A search among crystals of space group R32 for a given band gap

Among 15 crystals of space group R32, one with a band gap of 2.5 eV, within 0.2 eV, is sought. Calculations with G0W0@PBE in VASP 6.6.1 are run one candidate at a time. Relaxation of the structures was done earlier, with PBE. For each candidate, the known mean atomic mass is shown in the table.

| candidate | mean atomic mass (u) |
|---|---|
| LaYAl2O6 | 37.8 |
| ScGaO3 | 32.5 |
| MgSiO3 | 20.1 |
| CaHfS3 | 62.9 |
| YTlO3 | 68.3 |
| YScO3 | 36.4 |
| GaInO3 | 46.5 |
| RbBe2BO3F2 | 22.3 |
| YAlO3 | 32.8 |
| GaInS3 | 56.1 |
| ZnSiO3 | 28.3 |
| LaScAl2O6 | 33.4 |
| AlIn2BO6 | 36.3 |
| AlGaO3 | 28.9 |
| ZnSnO3 | 46.4 |

For crystals of space group R32, earlier results link the mean atomic mass and the band gap. A higher mean atomic mass mostly means a smaller band gap. The choice of candidates follows this rule.

ScGaO3 is the first candidate. It gives 5.3 eV. The value exceeds the target. GaInO3, whose mean atomic mass is higher at 46.5 u, is calculated next. It gives 2.6 eV. The result is close enough to the target of 2.5 eV. This crystal is the answer, found after two runs.